At which shear strain between [11-20] and [1-100] does the band gap of Al3SbAs2 (P3m1) come to 0.466 eV, within 0.010 eV? We answer this with PBE calculations in GPAW 26.7.0. Prior to these calculations, the structures were relaxed with PBEsol. Calculations are available only at 0, +1.5, +3 and +4.5 %.

The first run, at 0 %, gives 0.719 eV. The first run sat at the edge of the available settings and exceeded the target. The search therefore moved inward to +1.5 %, where the result was 0.651 eV. Drawing a straight line through the last two results gives about +5.6 % for the target. At +4.5 %, the nearest setting available, the result is 0.472 eV. With 0.472 eV at +4.5 %, the target is met after three runs.